We seek, among 17 crystals of the Cu3Au type, a crystal whose transverse speed of sound equals 1.20 km/s to within 0.10 km/s, calculating the transverse speed of sound of each candidate in turn with MACE using MACE-MPA-0. The table below lists the volume per atom of each candidate, taken from earlier calculations.

| candidate | volume per atom (Å³) |
|---|---|
| AuPt3 | 16.1 |
| K3Sr | 68.4 |
| YAl3 | 19.4 |
| Co3Mo | 11.5 |
| ScZr3 | 23.1 |
| Pd3Pt | 15.4 |
| AgPb3 | 28.3 |
| MnPd3 | 15.4 |
| Al3In | 18.8 |
| Cd3Pd | 19.3 |
| FeCo3 | 11.3 |
| Co3Rh | 12.0 |
| YPb3 | 29.1 |
| Zr3Al | 21.0 |
| ZnNi3 | 11.5 |
| LaIn3 | 27.5 |
| Al3Ni | 13.8 |

Since earlier results for crystals of the Cu3Au type show that those with a larger volume per atom mostly have a lower transverse speed of sound, the volume per atom of each candidate offered a guide to where its transverse speed of sound would lie.

1. AuPt3 is taken as the first candidate and yields 1.54 km/s.
2. Because the last value is too high, ScZr3 is chosen next for its larger volume per atom of 23.1 Å³, yielding 2.36 km/s.
3. With ScZr3 the search moves away from the target, which indicates that the volume per atom alone does not decide the outcome. As the result exceeds the target, the search turns to a crystal with a larger volume per atom, namely YPb3 (29.1 Å³), and obtains 1.11 km/s.

This value matches the target of 1.20 km/s within the tolerance, so this crystal is the one sought.